## Screening crystals of space group P4/mmm for a given minimum direct gap

To find a minimum direct gap of 2.200 eV, within 0.100 eV, among 10 crystals of space group P4/mmm, I ran PBE+rVV10L calculations in VASP for one candidate after another. Structural relaxation was carried out separately, with PBE, prior to these calculations. For guidance, the table gives the known mean atomic mass of every candidate.

| candidate | mean atomic mass (u) |
|---|---|
| TiSnPb2O6 | 67.70 |
| Ba2NbInO6 | 57.84 |
| BaSrH4 | 38.16 |
| K2IBr | 71.25 |
| Ba2SrTi3O9 | 43.32 |
| BaSrO2 | 64.24 |
| Sr2NbAlO6 | 39.11 |
| Ba2SrHf3O9 | 69.45 |
| BaCaZr2O6 | 45.59 |
| CsTlIBr | 136.02 |

For crystals of space group P4/mmm, previous results indicate that the mean atomic mass and the minimum direct gap tend to rise together: where the mean atomic mass is higher, the minimum direct gap is mostly larger as well. This informs the order of candidates. The calculation for Ba2NbInO6, the first candidate, gives 1.455 eV. The value is too low. Moving to a higher mean atomic mass, the next candidate was K2IBr, with 71.25 u, and it gave 3.268 eV. A linear estimate from the last two results points to a mean atomic mass near 63.35 u. The closest remaining candidate is BaSrO2, at 64.24 u, which gives 2.216 eV. This is the crystal in question, and the search ends after three runs.